Finding a target elastic constant C33 among crystals that contain carbon

This entry follows a search among 12 crystals that contain carbon for an elastic constant C33 of 97 GPa, to within 20 GPa. Each candidate was calculated in turn with PET-OMAD-S in UPET.

The formation energy of each candidate is known from earlier calculations and listed below.

| candidate | formation energy (eV/atom) |
|---|---|
| NbAlWC (P6_3mc) | -0.319 |
| Hf2TiC2N (P3m1) | -1.328 |
| HfNbC2 (P-6m2) | -0.219 |
| Si3SnPbC3 (P3m1) | 0.409 |
| Si14GeC (P-42m) | 0.063 |
| HfTi2SiC4 (P3m1) | -0.121 |
| NbGaC2 (P-3m1) | 0.314 |
| Ti2Nb4C3 (P-3m1) | -0.606 |
| TaNb4CN4 (P3m1) | -1.160 |
| Zr2Ti2CN3 (R3m) | -1.687 |
| GePb2C (R3m) | 1.034 |
| HfTa4WC6 (P3m1) | -0.617 |

Earlier data on crystals that contain carbon point the way here. Those with a higher formation energy mostly show a lower elastic constant C33. Starting with Si14GeC, the calculated elastic constant C33 is 152 GPa. Too high, so we looked for a higher formation energy. The choice is NbGaC2, whose formation energy is 0.314 eV/atom, and the result is 213 GPa. The result for NbGaC2 moved away from the target, against the rule of thumb, so the formation energy is not all that matters. The search continues. Since the value is too high, the next candidate should have a higher formation energy. That is GePb2C, at 1.034 eV/atom, and it yields 90 GPa. The search is finished: this is the crystal that was sought, found after three runs.